**Setting the thickness of a film with (10-10) faces to obtain a target band gap for CdS (wurtzite)**

We want to know the thickness of a film with (10-10) faces for which the band gap of CdS (wurtzite) comes to 1.46 eV within 0.03 eV. Calculations with PBE+D3(BJ), carried out in VASP, will tell us. All calculations start from structures that were relaxed with PBE in a previous step. The calculations in this exercise can only be run at the following settings: 3.6, 7.3, 10.9 and 14.6 Å.

Our first run is at 14.6 Å, and it comes out at 1.36 eV.

Run one took an extreme setting and fell short. Settings on one side are all that is left. Trying 10.9 Å gives 1.45 eV. Since the value now falls within the tolerance, no further runs are needed, and the search finishes after two runs.